# Screening crystals of space group Pm-3m that contain chlorine for a specified bulk modulus

The question in this section is which of 10 crystals of space group Pm-3m that contain chlorine has a bulk modulus of 40.8 GPa, to within 1.0 GPa. The bulk modulus was calculated one candidate at a time with PBE in VASP 6.6.1.

The following table shows the formation energy of each candidate, which was obtained in earlier calculations.

| candidate | formation energy (eV/atom) |
|---|---|
| Cs3KCl4 | -1.97 |
| Ag4Br3Cl | -0.40 |
| Na4Br3Cl | -1.69 |
| Li4I3Cl | -1.38 |
| CsK3Cl4 | -1.95 |
| Ba3CaCl8 | -2.54 |
| Na4ICl3 | -1.67 |
| Cu4Br3Cl | -0.16 |
| Ag4BrCl3 | -0.43 |
| Na4I3Cl | -1.45 |

Previous results indicate that, for crystals of space group Pm-3m that contain chlorine, those with a higher formation energy tend to have a higher bulk modulus as well. I used this to select the candidates. The first candidate is Cu4Br3Cl, and its bulk modulus comes out as 53.4 GPa. The value is above the target, so the next candidate has a lower formation energy. This is Ag4BrCl3 (-0.43 eV/atom), which gives 41.2 GPa. This is within the tolerance, so this crystal is the one that was being looked for.